We vary the pressure for Ni (fcc). The goal is a lattice parameter a of 3.4492 Å, within 0.0030 Å. The calculations use r2SCAN in VASP 6.6.1. Only a fixed set of settings is available. These are 0, 3, 6 and 12 GPa.

A first run at 0 GPa gives 3.4801 Å. The last result was too high. The next step follows from the fact that pressure usually shortens the lattice parameters. We therefore try 3 GPa. The run gives 3.4643 Å. A linear estimate from the last two runs points to about 5.9 GPa. We take the nearest setting, 6 GPa. The result is 3.4495 Å. The value lies within the tolerance. We stop after three runs.

The next table collects the runs described so far. They are listed in the order they were made.

```
pressure (GPa)   a (Å)
0               3.4801
3               3.4643
6               3.4495
```